**Crystals that contain niobium: picking a crystal by its longitudinal speed of sound**

The search covers 8 crystals that contain niobium. The goal is a longitudinal speed of sound of 6.81 km/s within 0.07 km/s, calculated for each candidate in turn with PET-OMat-S in UPET.

The mean atomic mass is known for all candidates and appears in the following table.

```
candidate            mean atomic mass (u)
Ti4NbN5 (I4/m)                      35.44
TaNb4W8Mo (Amm2)                   151.37
Hf2Nb2CrN5 (I4/mmm)                 66.48
TiNbCoRu (P4mm)                     75.19
TaNbRu2 (P2/m)                     119.00
Hf2NbCN2 (Imm2)                     81.65
NbNiGe (P6_3mc)                     74.74
HfNbC2 (P4/mmm)                     73.85
```

Past results for crystals that contain niobium guide the search. In these crystals a higher mean atomic mass mostly means a lower longitudinal speed of sound. First you compute TiNbCoRu and get 5.77 km/s. Since the value falls short of the target, Ti4NbN5 comes next, with a lower mean atomic mass of 35.44 u. It gives 8.98 km/s. The last two points suggest, on a straight line, a mean atomic mass of roughly 62.31 u. Among the remaining crystals Hf2Nb2CrN5 is closest, at 66.48 u. Its result is 6.13 km/s. The search ends here without a match. The results so far and the rule that guides the search place the mean atomic mass of the wanted crystal between 35.44 u and 66.48 u, but none of the untried candidates lies in that range. The closest result is that of Hf2Nb2CrN5, at 6.13 km/s.